Search over pressure for the target lattice parameter a of SiGeSnS6 (Cc)

The task is to determine the pressure that brings the lattice parameter a of SiGeSnS6 (Cc) to 12.7182 Å within 0.0200 Å. All runs use PBE in VASP 6.6.1. The set of permitted settings is 0, 1, 2 and 3 GPa. Runs outside this set are not possible.

A first calculation at 0 GPa returns 13.0389 Å.

Pressure usually shortens the lattice parameters. With the value too high, this points to 1 GPa as the next setting. Result: 12.8657 Å.

A straight line through the last two runs reaches the target at about 1.9 GPa. The nearest available setting is 2 GPa, which gives 12.7185 Å.

This satisfies the tolerance, so no further runs are needed. Total: three runs.